### Strain along [0001] under uniaxial stress needed to reach a target uniaxial stress in HfN (NiAs type)

Using PBE in VASP, we determine at which strain along [0001] under uniaxial stress the uniaxial stress of HfN (NiAs type) comes to 8.387 GPa, within 0.800 GPa. Keep in mind that runs exist only for -1.6, -0.8, +0.8 and +1.6 %, so the answer must be one of these settings.

Run one is made at -1.6 %. It gives -8.420 GPa.

The value so far is too low. Since more stretching needs more tensile stress, the next setting to try is -0.8 %, which gives -4.106 GPa.

A straight line through the last two runs reaches the target at about +1.52 %. The nearest available setting is +1.6 %, which gives 8.066 GPa.

Since this lies within the tolerance, the search is finished.